The aim here is to find the pressure at which SiC (wurtzite) attains a Young's modulus of 445.50 GPa, to within 0.80 GPa. The answer comes from calculations with PBEsol, run in VASP. Within this study, a crystal can be computed at 0, 2, 4 and 6 GPa only.

At 0 GPa, the starting point, the calculation returns 433.75 GPa.

Since the first run already used an extreme setting and its result came out too low, there was no choice about the direction of the next step. That step was 4 GPa, with a result of 445.07 GPa.

The value is acceptably close to 445.50 GPa, and no further runs are required.